The question considered here is which strain along [110] under uniaxial stress brings the density of Ba2TiSnO6 (P4/mmm) to 6.459 g/cm³, to within 0.008 g/cm³. It is answered by calculations in VASP with r2SCAN. Runs were possible at 0, +1.5, +3 and +4.5 % only, and the discussion below is confined to these settings.

As a starting point, the calculation at 0 % gives 6.624 g/cm³. At +3 %, the calculation gives 6.513 g/cm³. This setting was selected because the preceding value was too high and because stretching a crystal usually lowers its density. From the last two runs, a linear estimate gives about +4.5 %. Of the available settings, +4.5 % lies closest, and it yields 6.456 g/cm³. This is sufficiently close to the target value of 6.459 g/cm³, and the search ends here.